### Strain along [1-100] under uniaxial stress required for a target mean nearest-neighbour distance in SiC (R3m)

This record addresses the following question: at which strain along [1-100] under uniaxial stress does the mean nearest-neighbour distance of SiC (R3m) reach 1.879 Å, within 0.002 Å? The answer is determined by calculations with HSE06 in the unnamed code. The search is restricted to the computed settings, namely -1.5, -0.75, 0, +0.75 and +1.5 %.

The search begins at -0.75 %, where the result is 1.874 Å. As stretching a crystal usually moves its atoms apart, and the value obtained so far was too low, the search continued with +0.75 %. The result was 1.884 Å. A linear estimate from the last two results places the target near 0.00 %. The closest setting, 0 %, gives 1.882 Å. The search ends without a match. Settings -0.75 % and 0 % are neighbours, and their results bracket 1.879 Å, yet both fall outside the tolerance. Linear interpolation places the target at roughly -0.28 %. The nearest result is that of 0 %, namely 1.882 Å.